Which of 16 crystals of four elements has a maximum zone-centre phonon frequency without LO shift of 584.30 cm⁻¹, within 10.00 cm⁻¹? To find out, I calculated the maximum zone-centre phonon frequency without LO shift with PET-OMat-S in UPET for one candidate after another.

Earlier calculations give the bulk modulus for all candidates. I list them below.

<table>
<tr><th>candidate</th><th>structure</th><th>bulk modulus (GPa)</th></tr>
<tr><td>Hf8Al2C3N3</td><td>P3m1</td><td>177.8</td></tr>
<tr><td>MgCd3Te2Se2</td><td>P3m1</td><td>38.9</td></tr>
<tr><td>MnFeNi5Pd</td><td>P4/mmm</td><td>134.4</td></tr>
<tr><td>CoNiPtSi6</td><td>Imm2</td><td>163.3</td></tr>
<tr><td>BaHfAl4Au4</td><td>P4mm</td><td>81.1</td></tr>
<tr><td>Y2Fe3Ru3Si4</td><td>P2/m</td><td>154.6</td></tr>
<tr><td>Mg2Cu4Te3S3</td><td>P3m1</td><td>55.2</td></tr>
<tr><td>Y3Sc2InN6</td><td>P3m1</td><td>164.4</td></tr>
<tr><td>Mg2Cd3SeS4</td><td>Imm2</td><td>69.1</td></tr>
<tr><td>ZnGa6SiN8</td><td>P-42m</td><td>169.3</td></tr>
<tr><td>AlGaSbN</td><td>Pm</td><td>78.9</td></tr>
<tr><td>Ti2NiRuSi2</td><td>R-3m</td><td>142.8</td></tr>
<tr><td>InNiAgPd</td><td>P3m1</td><td>102.8</td></tr>
<tr><td>PtIrSiGe</td><td>Pmn2_1</td><td>180.4</td></tr>
<tr><td>TaWMo2N2</td><td>P4mm</td><td>307.9</td></tr>
<tr><td>Ti2Ta2Si3Ge</td><td>Pmm2</td><td>141.8</td></tr>
</table>

The choice of candidates follows earlier results for crystals of four elements: there, those whose bulk modulus is higher mostly have a maximum zone-centre phonon frequency without LO shift that is higher as well.

The search began with Ti2NiRuSi2, which gave a maximum zone-centre phonon frequency without LO shift of 314.68 cm⁻¹. The result was below the target, so the next run was TaWMo2N2, with its higher bulk modulus of 307.9 GPa. It gave 591.05 cm⁻¹. This crystal is the one I was looking for, so the search ends here.